Which biaxial strain in the (001) plane gives CoNi2Si6 (Immm) a mean nearest-neighbour distance of 2.331 Å, to within 0.001 Å? PET-OMat-S runs in UPET settle this. The accessible settings are limited to -1.5, 0, +1.5 and +3 %.

The search starts at +3 %, which gives 2.340 Å.

0 % is chosen next, because the value is too high and stretching a crystal usually moves its atoms apart. It gives 2.323 Å.

The last two runs give a linear estimate of about +1.4 %. At +1.5 %, the nearest available setting, the result is 2.331 Å.

That is within the tolerance. The search stops here, after three runs.